# ZrTe2 (CdI2 type): finding the biaxial strain in the (0001) plane for a given mean nearest-neighbour distance

Task: determine the biaxial strain in the (0001) plane for which the mean nearest-neighbour distance of ZrTe2 (CdI2 type) equals 2.882 Å to within 0.001 Å, using PBE+D3(BJ) calculations in VASP 6.6.1. We may carry out runs at -2, -1, 0, +1 and +2 % and at no intermediate or additional settings.

Starting at -2 %, the calculation gives 2.876 Å. So far the result is too low, and stretching a crystal usually moves its atoms apart. This points to -1 %, where we obtain 2.881 Å. That lies within the tolerance, and the search is complete after two runs.